I search for the share of Se replaced by S that gives Ni3Se4 (C2/m) a lattice parameter a of 11.65 Å, within 0.01 Å. The runs use PET-OMAD-S in UPET. I can run the calculations at 0, 6.25, 12.5 and 25 % and at no other settings.

The first run, at 12.5 %, gives 11.59 Å. That falls short of the target, but one run alone does not show which way to go. At 25 % I get 11.46 Å.

A straight line through the last two runs reaches the target at about 6.7 %. The nearest setting available is 6.25 %, and it gives 11.64 Å. This meets the target 11.65 Å within the tolerance, so no further runs are needed.